At which biaxial strain in the (010) plane does the density of CaZrTiPbO6 (Pm) reach 6.00 g/cm³, within 0.01 g/cm³? Calculations with PBEsol in Quantum ESPRESSO 7.5 answer this. The available settings are 0, +1, +2 and +3 %, and no others can be run.

At +3 %, the first value is 5.79 g/cm³.

So far the result is too low. It is known that stretching a crystal usually lowers its density. This points to +1 % as the next setting, which gives 5.93 g/cm³.

A linear estimate from the last two runs points to about 0.0 %. The closest setting on offer is 0 %. It gives 6.00 g/cm³.

This result is close enough to the target, so no further run is needed.